Finding a crystal with a set maximum zone-centre phonon frequency without LO shift among crystals of space group Cmmm

This search covers 9 crystals of space group Cmmm and looks for a maximum zone-centre phonon frequency without LO shift of 428.74 cm⁻¹ within 10.00 cm⁻¹, using PET-MAD-S 1.6+D3(BJ) as implemented in UPET for one candidate after another. The following table collects the volume per atom of the candidates from earlier calculations.

| candidate | volume per atom (Å³) |
|---|---|
| AuSbF4 | 17.956 |
| HfSnO4 | 12.248 |
| ZnCdH2F2 | 11.451 |
| ZrTiO4 | 11.534 |
| AuAsF4 | 16.076 |
| KAl2TlF8 | 13.152 |
| Sc3GaN4 | 10.758 |
| AuBiBr4 | 33.097 |
| TaBiF8 | 13.197 |

Earlier results for crystals of space group Cmmm show that those with a larger volume per atom mostly have a lower maximum zone-centre phonon frequency without LO shift. We use this to guide the choice among the candidates.

The first candidate is KAl2TlF8. Its maximum zone-centre phonon frequency without LO shift comes out as 656.60 cm⁻¹.

The result is above the target. We move to a larger volume per atom and pick AuSbF4 (17.956 Å³), which gives 430.43 cm⁻¹.

That is within the tolerance, so this is the crystal we were looking for.